# Dependence of the volume per atom of Nb2TeSe3 (P3m1) on biaxial strain in the (0001) plane

A series of PBE+D3(BJ) calculations with VASP was used to identify the biaxial strain in the (0001) plane at which the volume per atom of Nb2TeSe3 (P3m1) comes to 21.1 Å³, within 0.1 Å³. Calculations are available only at the following settings: -2, -1, 0, +1 and +2 %.

The first setting, 0 %, gives a value of 21.7 Å³. Because stretching a crystal usually gives it more volume, a value that is too high indicates on which side the target lies. The next run was therefore made at -2 % and yielded 21.0 Å³. This lies within the tolerance of the target value, and the search therefore stops here.